**A target band gap among crystals that contain sulfur**

Here the task is to find, among 10 crystals that contain sulfur, a crystal whose band gap is 1.80 eV, with a tolerance of 0.10 eV. Each candidate is calculated separately with mBJ, running VASP 6.6.1. The geometries used here come from an earlier relaxation with r2SCAN, which is a different method. The following table gives the mean atomic mass of the candidates, which is known beforehand.

```
candidate         mean atomic mass (u)
HgS (wurtzite)                   116.3
CaAlInTe2S2 (C2)                  71.6
In2TeS (Fmmm)                     97.3
NaCdAgSiS4 (I-4)                  49.9
GaAuS2 (R-3m)                     82.7
ZnS (R3m)                         48.7
In2SeS (Pmn2_1)                   85.2
Pb5Se4S (Immm)                   138.4
ZnPbS2 (P3m1)                     84.2
InCdSbS (R3m)                     95.3
```

I rely on a pattern seen earlier for crystals that contain sulfur: those with a higher mean atomic mass mostly show a smaller band gap.

For ZnS, the first candidate, I find 3.75 eV. Since the value lies above the target, I choose a crystal with a higher mean atomic mass. This is InCdSbS (95.3 u), which gives 0.61 eV. From a linear estimate based on the last two results, the target should lie near a mean atomic mass of 77.6 u. The closest remaining candidate is GaAuS2 (82.7 u). It gives 1.81 eV. That is within the tolerance, so this is the crystal I was looking for.